The task is to find, among 8 crystals of the Cu3Au type, a crystal whose elastic constant C12 is 25 GPa within 6 GPa. Calculations with AM05 in SIESTA treat one candidate after another. Previous calculations supply the following values of formation energy:

| candidate | formation energy (eV/atom) |
|---|---|
| NaCd3 | -0.0150 |
| Ni3Au | 0.1440 |
| NaIn3 | -0.0917 |
| Cu3Ag | 0.0946 |
| AuPt3 | 0.0686 |
| NaPb3 | -0.1271 |
| Co3Au | 0.2329 |
| NaSn3 | -0.1232 |

The choice of candidate follows a pattern seen earlier for crystals of the Cu3Au type. Where the formation energy is higher, the elastic constant C12 is mostly higher as well.

The first candidate is Ni3Au, with an elastic constant C12 of 181 GPa.

To lower the result, we choose NaIn3, whose formation energy of -0.0917 eV/atom is lower. The calculation gives 24 GPa.

This result lies within the tolerance, which identifies the crystal being searched for.